This entry finds the biaxial strain in the (001) plane at which the volume per atom of Al6PN5 (Cm) reaches 12.03 Å³, within 0.02 Å³. Calculations with PBE in VASP supply each value. Runs are possible at -3, -2, -1 and 0 % only.

The search begins at -1 %, which yields 11.88 Å³.

The value so far is too low. Since stretching a crystal usually gives it more volume, the search moves to 0 %, which gives 12.04 Å³.

This lies within the tolerance, so the search stops here.

The runs, interpolated, reach exactly 12.03 Å³ at about -0.06 %.